# The strain along [001] under uniaxial stress at which SiO2 (Fd-3m) attains a given uniaxial stress

Which strain along [001] under uniaxial stress brings the uniaxial stress of SiO2 (Fd-3m) to 1.8 GPa, within 0.2 GPa, was established by successive PBE+D3(BJ) calculations with SIESTA 5.4.2. Only the settings -2.4, -1.2, +1.2 and +2.4 % can be examined, as the runs are restricted to these values.

A first run at -2.4 % produces -1.6 GPa.

Because more stretching needs more tensile stress, a result that is too low points to the side of the range where -1.2 % lies, and the run at that setting gave -0.9 GPa.

A straight line through the last two results reaches the target at about +3.4 %. The nearest available setting is +2.4 %, which gives 1.9 GPa.

This lies within the tolerance, and the search ended there.